Task: determine the biaxial strain in the (100) plane for which the minimum direct gap of SiGeO4 (P-42_1m) equals 2.85 eV to within 0.04 eV, using PBEsol calculations in GPAW. The runs are restricted to -2.4, -1.2, 0, +1.2 and +2.4 %, and no other settings are available.

At +2.4 % the result is 2.45 eV.

Since the first run was already at an end of the range and came out too low, all remaining settings lie on one side. 0 % is next and gives 2.83 eV.

The result agrees with the target of 2.85 eV within the tolerance, so no further runs are needed.